**On the biaxial strain in the (001) plane required for a given in-plane stress of TiSiO4 (Cmmm)**

I searched for the biaxial strain in the (001) plane that gives TiSiO4 (Cmmm) an in-plane stress of 1.9 GPa, accepting a deviation of 0.4 GPa. All runs used rigid-ion Morse with LAMMPS. Calculations can only be run at the following settings: -1, -0.5, +0.5 and +1 %.

At +1 %, the calculation gives 4.1 GPa. Because more stretching needs more tensile stress, and the current value is too high, the appropriate next step is −0.5 %. The run there gives −2.3 GPa. Drawing a straight line through the two most recent points puts the target near +0.48 %, so the next run is at +0.5 %, the closest setting available, and it yields 2.1 GPa. With the result inside the tolerance, the search stops at this point.

For completeness, the runs are listed here in the order in which they were done.

| strain (%) | in-plane stress (GPa) |
|---|---|
| 1 | 4.1 |
| −0.5 | −2.3 |
| 0.5 | 2.1 |